The aim is to find, among 12 films with (010) faces that contain silicon, a crystal whose work function is 3.917 eV to within 0.040 eV. Candidates are calculated one after another using PBE in the unnamed plane-wave code.

Earlier calculations provide the mean nearest-neighbour distance for every candidate, as given in the following table.

| candidate | crystal structure | film | mean nearest-neighbour distance (Å) |
|---|---|---|---|
| ZrTiSi2(010) | Pmn2_1 | 13.5 Å | 2.523 |
| TiSi(010) | Pnma | 7.3 Å | 2.455 |
| ZrWSi2Ge2(010) | Amm2 | 9.5 Å | 2.645 |
| ZrHfSi2(010) | Pmc2_1 | 15.9 Å | 2.582 |
| Ni2SiGe(010) | Pmc2_1 | 11.5 Å | 2.305 |
| W2MoSi4Ge2(010) | Imm2 | 4.9 Å | 2.504 |
| WMoSi2Ge2(010) | Amm2 | 7.0 Å | 2.556 |
| Si5GeC2(010) | Cm | 7.1 Å | 1.893 |
| CoNi2IrSi4(010) | – | 12 Å, Co at the surface | 2.299 |
| ZrWSi2(010) | – | 10 Å, Zr at the surface | 2.522 |
| Ni4Si2GeSn(010) | – | 12 Å, Sn at the surface | 2.322 |
| Ti5Cu2Si3(010) | – | 9 Å, Cu at the surface | 2.469 |

Previous calculations on films with (010) faces that contain silicon show that a smaller work function is mostly found together with a larger mean nearest-neighbour distance. The next candidate is chosen with this in mind. Calculation begins with Ni4Si2GeSn(010), which gives 4.134 eV. The value lies above the target. Moving to a larger mean nearest-neighbour distance, the next choice is TiSi(010) (mean nearest-neighbour distance: 2.455 Å), with the result 3.944 eV. Since the value is sufficiently close to the target of 3.917 eV, this is the crystal that was being looked for. The search required two runs.